### A crystal with the wanted transverse speed of sound among crystals that contain nitrogen

Question: which of 10 crystals that contain nitrogen has a transverse speed of sound of 7.72 km/s, within 0.20 km/s? The transverse speed of sound is calculated for one candidate at a time, with GFN1-xTB in tblite. Listed below is the mean atomic mass of every candidate, known in advance.

| candidate | mean atomic mass (u) |
|---|---|
| B2PN (Pmn2_1) | 16.7 |
| InB3N4 (P-43m) | 25.4 |
| HfSi5N8 (F-43m) | 30.8 |
| TiGa3N4 (Pm-3m) | 39.1 |
| B2PN (R3m) | 16.7 |
| B4PN3 (Pmm2) | 14.5 |
| HfTi5N6 (P2/m) | 41.8 |
| TiSi5N8 (F-43m) | 21.5 |
| Ti3CN2 (Immm) | 30.6 |
| Ti5C2N3 (R-3m) | 30.5 |

Guide for the choice: in earlier results for crystals that contain nitrogen, a higher mean atomic mass mostly comes with a lower transverse speed of sound.

The first calculation, for HfTi5N6, gives 3.83 km/s. To bring the value up, TiSi5N8 is chosen (mean atomic mass 21.5 u, lower). Result: 5.88 km/s. The result lies below the target. The next candidate therefore has a lower mean atomic mass: B4PN3, at 14.5 u, which gives 8.71 km/s. The result is above target. Next comes B2PN (Pmn2_1), whose mean atomic mass is higher at 16.7 u, and it gives 7.74 km/s. This crystal fits the target, and the search ends after four runs.